The uniaxial stress of SiGe9 (R3m) is to reach 2.5 GPa, within 0.3 GPa, by a suitable choice of strain along [11-20] under uniaxial stress. Calculations with LDA in CP2K find it. The available settings are limited to -2, -1, +1 and +2 %.

At -2 %, the first run gives -3.0 GPa.

With the value too low and given that more stretching needs more tensile stress, the search moves to +1 %. Result: 1.4 GPa.

The last two runs, joined by a straight line, meet the target at about +1.8 %. At +2 %, the nearest setting, the result is 2.7 GPa.

Answer: +2 %, which gives 2.7 GPa. Three runs were needed in all.